**Searching films that contain phosphorus for a given ionisation energy**

Out of 10 films that contain phosphorus, we want the one with an ionisation energy of 5.34 eV, within 0.04 eV. Candidates are calculated in turn with PBEsol, using ABINIT. We already have the band gap for all candidates from earlier calculations. Here they are.

```
candidate          crystal structure   film  band gap (eV)
GaP(110)                 zinc blende  7.7 Å            1.1
AlGa2P3(100)                    Imm2  3.9 Å            1.9
Ga5SbP4(100)                   I-4m2  7.9 Å            0.5
AlGa2In2P5(11-20)                R3m  7.9 Å            1.2
Ga3InP4(010)                      Cm  3.9 Å            1.8
AlGaAsP(11-20)                  P3m1  9.8 Å            1.3
Al4GaAsP4(010)                    Cm  3.9 Å            2.0
Ga3As2P(11-20)                  P3m1  5.9 Å            0.2
Li4PCl(11-20)                   R-3m  4.2 Å            1.7
GaInP2(11-20)                    R3m  4.0 Å            1.8
```

We can use what is known for films that contain phosphorus. In earlier results, those with a larger band gap mostly had a higher ionisation energy, so that is how we pick. The first calculation, for Ga3As2P(11-20), gives an ionisation energy of 5.13 eV. Since that is too low, we choose Ga5SbP4(100), with a larger band gap of 0.5 eV, and obtain 4.65 eV. The result for Ga5SbP4(100) moved away from the target, against the rule of thumb, so band gap is not all that counts. We continue. Since that is too low, we choose AlGa2In2P5(11-20), with a larger band gap of 1.2 eV, and obtain 5.39 eV. Drawing a line through the last two points, the target sits near a band gap of 1.2 eV. GaP(110) comes closest with 1.1 eV and gives 5.37 eV. So this crystal is the one we were looking for.